Target Fermi velocity for TiNbN2 (P4/mmm) through adjustment of the strain along [001] under uniaxial stress

We want to find the strain along [001] under uniaxial stress at which TiNbN2 (P4/mmm) has a Fermi velocity of 8.31 ×10⁵ m/s, give or take 0.01 ×10⁵ m/s. The runs use LDA in FLEUR MaX-R8.1. All structures used here were first relaxed with PBEsol. The choice is limited to -0.5, 0, +0.5 and +1 %. Runs at other settings are not possible.

The search begins at +0.5 %, with a result of 8.36 ×10⁵ m/s.

This is too high, and one run does not tell us which way to go, so a second run is made at +1 %. It gives 8.31 ×10⁵ m/s. That is close enough to the target of 8.31 ×10⁵ m/s, and the search stops after two runs.